NbP (I4_1md): setting the volume per atom by biaxial strain in the (001) plane

Using MACE 0.3.16 with MACE-MPA-0, we look for the biaxial strain in the (001) plane at which the volume per atom of NbP (I4_1md) comes to 15.051 Å³, to within 0.020 Å³. At settings other than -3, -2, -1 and 0 %, no runs can be done.

First run: 0 %, giving 15.543 Å³. So far the result is too high. Because stretching a crystal usually gives it more volume, the search turns to -2 %. The run there gives 15.213 Å³. Drawing a straight line through the last two points puts the target near -3.0 %, so -3 % comes next and gives 15.065 Å³. The target of 15.051 Å³ is met within the tolerance, and the search is complete after three runs.